### Adjusting the biaxial strain in the (110) plane to reach a wanted in-plane stress in AlP (zinc blende)

We want the biaxial strain in the (110) plane at which AlP (zinc blende) has an in-plane stress of -0.81 GPa. A deviation of up to 0.20 GPa is acceptable. The calculations use WC in ABINIT. The calculations are limited to the settings -1, -0.5, +0.5 and +1 %.

A first calculation at -1 % yields -1.77 GPa.

The value so far is too low. We know that more stretching needs more tensile stress. This tells us which side to search. The next setting is -0.5 %, and it gives -0.88 GPa. That is close enough to -0.81 GPa. No further run is needed.